## Finding the pressure that gives TaNbCo6 (P4/mmm) a chosen lattice parameter c

We want the lattice parameter c of TaNbCo6 (P4/mmm) to equal 7.22 Å, within 0.01 Å. The setting we vary is the pressure. Each run is a PBE calculation in SIESTA. Keep in mind that only a few settings are available. They are 0, 4, 8, 12 and 16 GPa.

The first run is at 16 GPa. It gives 7.13 Å. The current value is too low. Here the physics helps, since pressure usually shortens the lattice parameters. The next setting is therefore 8 GPa. It gives 7.19 Å. The last two runs define a straight line. That line hits the target near 4.0 GPa. We run at 4 GPa, the nearest setting, and obtain 7.22 Å. The result is close enough to the target of 7.22 Å. We can stop the search now.